Target: a maximum zone-centre phonon frequency without LO shift of 274 cm⁻¹, within 40 cm⁻¹. The candidates are 9 crystals that contain aluminium. We run PBEsol calculations in VASP 6.6.1, one crystal after another. The mean nearest-neighbour distance of every candidate is already known from earlier calculations. Here they are.

| candidate | mean nearest-neighbour distance (Å) |
|---|---|
| AlSbN2 (R-3m) | 2.19 |
| CsAlC2O6 (R-3) | 1.52 |
| AlNi3 (Cu3Au type) | 2.49 |
| Al2Ga3Sb3As2 (Cm) | 2.52 |
| Ga3AlAs4 (P3m1) | 2.45 |
| Al2Ga3InN6 (P31m) | 1.93 |
| LiAlH4 (I4_1/a) | 1.71 |
| AlSb2As2N (I-4m2) | 2.36 |
| Al6Ag (R-3) | 2.82 |

In earlier results for crystals that contain aluminium, candidates whose mean nearest-neighbour distance is larger mostly have a maximum zone-centre phonon frequency without LO shift that is lower. We rely on this when choosing.

Candidate 1 is AlSb2As2N. It gives 326 cm⁻¹.

Since the value is too high, we look for a larger mean nearest-neighbour distance. Ga3AlAs4 has 2.45 Å. It gives 364 cm⁻¹.

The rule of thumb fails for Ga3AlAs4. Its result moved away from the target, so the mean nearest-neighbour distance is not the whole story. Since the value is too high, we look for a larger mean nearest-neighbour distance. Al2Ga3Sb3As2 has 2.52 Å. It gives 338 cm⁻¹.

Too high. We move to a larger mean nearest-neighbour distance and try Al6Ag (2.82 Å). The result is 293 cm⁻¹.

This crystal meets the target of 274 cm⁻¹ within the tolerance. We stop here, after four runs.